### Finding the pressure that gives CuAg2Sn (P-6m2) a wanted mean nearest-neighbour distance

Using PBEsol in VASP, the mean nearest-neighbour distance of CuAg2Sn (P-6m2) is calculated at several values of the pressure until it comes to 2.6845 Å, within 0.0040 Å. The available settings are 0, 4, 8 and 12 GPa. Runs at other values are not possible.

At 0 GPa the result is 2.7591 Å. So far the result is too high. From physics we know that pressure usually brings the atoms closer together. Following that, the next run is at 8 GPa, which gives 2.7072 Å. From the last two results, a straight line meets the target at roughly 11.5 GPa. The run at 12 GPa, the closest available, gives 2.6864 Å. That is close enough to the target 2.6845 Å, and the search ends after three runs.